Target: a strain normal to the plane of -1.23 % ± 0.20 % for InTe2 (P-3m1). Parameter varied: biaxial strain in the (001) plane. Method: PW91, SIESTA. The available settings are limited to -2, -1, +1 and +2 %, and each run uses one of these.

First setting: -1 %. Result: 1.17 %.

At this stage the result is too high, and a crystal that is stretched in a plane usually gets thinner across it. Setting +2 % is therefore run next. It gives -2.31 %.

The last two runs, joined by a straight line, place the target at about +1.1 %. At +1 %, the nearest setting available, the result is -1.17 %.

That lies within the tolerance, and no further runs are needed.